**Which of the crystals of 5 elements has the wanted formation energy**

PBE calculations in Quantum ESPRESSO 7.5 are used to find, among 13 crystals of 5 elements, one with a formation energy of −2.56 eV/atom. A result within 0.10 eV/atom counts as a match. Candidates are calculated one by one. The table below gives the known mean atomic mass of every candidate.

```
candidate,structure,mean atomic mass (u)
In2Au2SbAs2P,Pmm2,115.8
ZrHfTiCN2,Amm2,59.6
ScAl2Ga4SbN8,I-4m2,38.2
BaSrMnSnO6,P3m1,49.5
YScAlGaN4,Cm,35.8
Ga3In3SbAsP4,Pm,72.9
Mn2Co4NiPdO8,C2/m,39.9
SrCaZrTiO6,F-43m,36.3
YAl2Ga4InN8,Cm,40.5
MgZn4Cd3Se3S5,Cm,63.8
HfTiVMoO8,P2,41.8
In6SbAsP2N2,P3m1,81.3
Sr4Zr2SnPbO12,P4/m,52.5
```

Earlier results for crystals of 5 elements show that a higher mean atomic mass mostly goes with a higher formation energy. This guides the choice of candidates.

1. First candidate: Ga3In3SbAsP4, with a formation energy of −0.24 eV/atom.
2. This is too high. A crystal with a lower mean atomic mass is next: SrCaZrTiO6, with 36.3 u. It gives −3.14 eV/atom.
3. A linear estimate from the last two results gives a mean atomic mass of about 43.6 u. The closest remaining candidate is HfTiVMoO8, at 41.8 u. The result is −2.62 eV/atom.

That is close enough to −2.56 eV/atom. This crystal is the one looked for.